Search among crystals that contain copper for a given band gap

Search among 11 crystals that contain copper for a band gap of 1.151 eV, within 0.040 eV. Each candidate is calculated separately with B3LYP, using VASP. The geometries come from an earlier relaxation with r2SCAN.

For each candidate, the mean atomic mass is already available:

```
candidate           mean atomic mass (u)
Ga2CuAgSe4 (I-4)                   78.34
Cu2ZnSnSe4 (I-4)                   78.38
ZnCu2GeTe2Se2 (P1)                 84.78
CuInS2 (P-4m2)                     60.62
CuAgSb2S4 (Pmn2_1)                 67.90
K5CuS3 (P-62m)                     39.47
Ga2CuAuSe4 (I-4)                   89.48
LiGa2CuSe4 (I-4)                   65.73
In4Cu4Se5S3 (Imm2)                 75.28
InCuSe2 (P-4m2)                    84.08
In4Cu4SeS7 (Imm2)                  63.55
```

In earlier results for crystals that contain copper, the mean atomic mass and the band gap mostly move in opposite directions: a higher mean atomic mass, a smaller band gap. This trend guides the search among the candidates.

For LiGa2CuSe4, the first candidate, the calculated band gap is 2.413 eV. The value is above the target. The next candidate, Ga2CuAuSe4, has a higher mean atomic mass of 89.48 u and yields 1.134 eV. This crystal meets the target 1.151 eV within the tolerance, so it is the one sought. The search ends after two runs.